### The volume per atom of GeSiC2 (P-6m2) as a function of strain along [11-20] under uniaxial stress

Calculations with r2SCAN+rVV10, run in VASP, are used to locate the strain along [11-20] under uniaxial stress at which the volume per atom of GeSiC2 (P-6m2) comes to 15.03 Å³, with a tolerance of 0.01 Å³. Calculations are available at -1, -0.5, 0, +0.5 and +1 % and at no other settings.

At +0.5 %, the starting point, the result is 15.17 Å³. The value so far is too high. Since stretching a crystal usually gives it more volume, the next setting is 0 %, which gives 15.15 Å³.

Since the value moved towards the target without getting there, −1 %, further in the same direction, is tried next and gives 15.03 Å³. With this result inside the tolerance, the search stops here, having taken three runs.